This workflow searches for the biaxial strain in the (0001) plane that brings the volume per atom of Ni2BiAs (P-6m2) to 16.52 Å³ (tolerance 0.01 Å³). Each run is a PBEsol calculation in GPAW 26.7.0. The workflow supports runs at the following settings only: -1.5, -0.75, 0, +0.75 and +1.5 %.

A first calculation at 0 % returns 16.38 Å³.

At this point the result is too low. It is known that stretching a crystal usually gives it more volume, so the search moves to +1.5 %, obtaining 16.52 Å³.

This lies within the tolerance, so the search ends.